Candidates come from a set of 14 crystals of space group Cm, and PBE calculations in VASP 6.6.1 give the volume per atom of each in turn until one reaches 20.71 Å³, within 0.80 Å³.

Below, each candidate appears with its known mean atomic mass.

| candidate | mean atomic mass (u) |
|---|---|
| Mg2Hg2TeSe3 | 102 |
| AlGa5Bi6 | 136 |
| Ga3Sn | 82 |
| WMo7N8 | 60 |
| AlGa5In2As6N2 | 68 |
| ZnCd4HgS6 | 76 |
| Zn2Ga2CdGeO8 | 42 |
| YSc2Al2N5 | 30 |
| Ga2InSbAs2 | 88 |
| Ge5Te4S | 91 |
| Al5Ga3Sb3As5 | 68 |
| CrWP4 | 60 |
| AlIn3P4 | 62 |
| GaBSb2 | 81 |

The choice follows a trend in earlier results for crystals of space group Cm: where the mean atomic mass is higher, the volume per atom is mostly larger as well.

First, we calculate Ga3Sn and obtain 23.14 Å³. Too high, so we turn to ZnCd4HgS6, whose mean atomic mass of 76 u is lower. It gives 25.16 Å³. The result for ZnCd4HgS6 moves away from the target, against the rule of thumb, so the mean atomic mass does not decide the outcome alone. The search continues. Since the value is too high, the next choice is WMo7N8, with a lower mean atomic mass of 60 u. The calculation returns 10.16 Å³. Too low, so we turn to AlGa5In2As6N2, whose mean atomic mass of 68 u is higher. It gives 21.44 Å³. With this result, the crystal matches the target, and the search finishes.